Elastic constant C12 of crystals of three elements: selection of a candidate

The aim is to find which of 8 crystals of three elements has an elastic constant C12 of 43 GPa, within 4 GPa. The elastic constant C12 is calculated for one candidate at a time with rVV10 in Quantum ESPRESSO.

The table below lists the mean nearest-neighbour distance of each candidate, taken from earlier calculations.

| candidate | mean nearest-neighbour distance (Å) |
|---|---|
| Li2CdGe (Heusler) | 2.799 |
| Sc2Ge2Te5 (P-3m1) | 2.958 |
| TaMo3C4 (Pm-3m) | 2.213 |
| SrCaTe2 (P4/mmm) | 3.283 |
| Ti3TaC4 (Pm-3m) | 2.199 |
| Li2CdSi (Heusler) | 2.764 |
| HfPtSi (half-Heusler) | 2.664 |
| SrCaS2 (P4/mmm) | 2.945 |

The choice was guided by earlier results for crystals of three elements, in which a larger mean nearest-neighbour distance mostly comes with a lower elastic constant C12. Starting with SrCaTe2, the calculated elastic constant C12 is 32 GPa. The value is below the target, and Sc2Ge2Te5, with a smaller mean nearest-neighbour distance of 2.958 Å, is tried next. It gives 20 GPa. The value for Sc2Ge2Te5 is further from the target than expected from its mean nearest-neighbour distance, which shows that mean nearest-neighbour distance is not all that counts. Because the result is too low, Li2CdGe is calculated next, as its mean nearest-neighbour distance of 2.799 Å is smaller. It gives 36 GPa. A straight line through the last two results puts the target at a mean nearest-neighbour distance of about 2.729 Å. Of the crystals left, Li2CdSi comes nearest, at 2.764 Å, and gives 39 GPa. This crystal is therefore the one that was looked for.